The target is a maximum atomic spin moment of 2.785 μB, within 0.100 μB, among 9 films with (0001) faces. Calculations with WC in FLEUR MaX-R8.1 were done for one candidate at a time. Before these calculations, the structures were relaxed using a different method, PBE. Earlier calculations give the density of states near the Fermi level for every candidate, as shown in the following table.

| candidate | crystal structure | film | DOS within 0.2 eV of the Fermi level (states/eV per atom) |
|---|---|---|---|
| Fe2Ni2Ru(0001) | – | 8 Å, Ru at the surface | 1.19 |
| Co(0001) | hcp | 18.1 Å | 0.90 |
| Fe2Ni2W(0001) | – | 8 Å, W at the surface | 1.11 |
| Sm(0001) | R-3m | 6.1 Å | 8.13 |
| Al3Fe2(0001) | – | 12 Å, Fe at the surface | 1.13 |
| CoCu2(0001) | P-3m1 | 19.0 Å | 0.86 |
| TiAg2(0001) | – | 14 Å, Ti at the surface | 0.89 |
| Fe3Ni2(0001) | – | 8 Å, Fe at the surface | 1.35 |
| Cr2CN(0001) | P-3m1 | 8.1 Å | 0.69 |

The choice of candidates was guided by earlier results for films with (0001) faces, in which a higher density of states near the Fermi level is mostly accompanied by a larger maximum atomic spin moment.

For the first candidate, Fe2Ni2W(0001), the maximum atomic spin moment is 2.396 μB. The value is below the target, so the next candidate has a higher density of states near the Fermi level. This is Fe3Ni2(0001) (1.35 states/eV per atom), which gives 3.033 μB. As this is too high, a crystal with a lower density of states near the Fermi level was needed, and Al3Fe2(0001), at 1.13 states/eV per atom, gives 2.605 μB. Since the result is too low, I moved to Fe2Ni2Ru(0001), whose density of states near the Fermi level is higher at 1.19 states/eV per atom, and this gives 2.717 μB. As this falls within the tolerance, this crystal is the one sought, and no further crystals were examined.